The density of crystals of three elements and a search for a target value

Using VASP 6.6.1 with revTPSS, the density is calculated for one candidate at a time, to find which of 14 crystals of three elements has a value of 4.37 g/cm³, within 0.20 g/cm³. The mean atomic mass of each candidate is already known and is listed in the table below.

```
candidate     structure  mean atomic mass (u)
Si2PbC3            P3m1                 49.90
MgPdSb     half-Heusler                 84.16
Si3SnC4            P3m1                 31.38
MgCN2              R-3m                 16.08
Ti2SiGe            C2/m                 49.11
Cd2SeS             P3m1                 83.96
Fe3Co2Pd         P4/mmm                 65.30
Cd3TeSe2           Immm                103.80
Ga2PN              P3m1                 46.11
VMoN2             P-3m1                 43.73
CaMg2Sb2          P-3m1                 66.44
Mg4SO3            Pm-3m                 22.16
CdAgSb     half-Heusler                114.01
Mg3SO2            P-3m1                 22.83
```

For crystals of three elements, previous calculations suggest that a higher mean atomic mass usually goes together with a higher density. The search made use of this trend.

1. Ga2PN is calculated first, with a result of 4.88 g/cm³.
2. The result lies above the target, so VMoN2 is tried next, as its mean atomic mass is lower (43.73 u). It gives 7.79 g/cm³.
3. Here the rule of thumb fails, because the result for VMoN2 moved away from the target. The mean atomic mass alone does not decide the outcome, so the search continues. Since the result is above the target, a crystal with a lower mean atomic mass is chosen next. This is Mg4SO3, whose mean atomic mass is 22.16 u, and it gives 3.11 g/cm³.
4. A linear estimate points to a mean atomic mass of about 27.97 u. Among the remaining crystals, Si3SnC4 is closest (31.38 u). For it, 4.45 g/cm³ is found.

This matches the target of 4.37 g/cm³ within the tolerance, so the search among the crystals ends here.